### The biaxial strain in the (001) plane at which SnGeSiC (Cm) reaches the wanted volume per atom

The aim was a volume per atom of 18.32 Å³ for SnGeSiC (Cm), within 0.03 Å³, by adjusting the biaxial strain in the (001) plane. All runs were PET-MAD-S 1.6 calculations in UPET 0.3.1. Bear in mind that the only settings available for runs are -0.75, 0, +0.75 and +1.5 %.

To begin with I did a run at 0 % and got 18.26 Å³.

So far the value had come out too low. As stretching a crystal usually gives it more volume, the sensible next step was +0.75 %, and that run gave 18.41 Å³.

So the search ends without a match. The target, 18.32 Å³, falls between the results for the neighbouring settings 0 % and +0.75 %, and neither is within the tolerance. The closest result is 18.26 Å³, for 0 %. On a straight line between the two, the target would be met at about +0.30 %.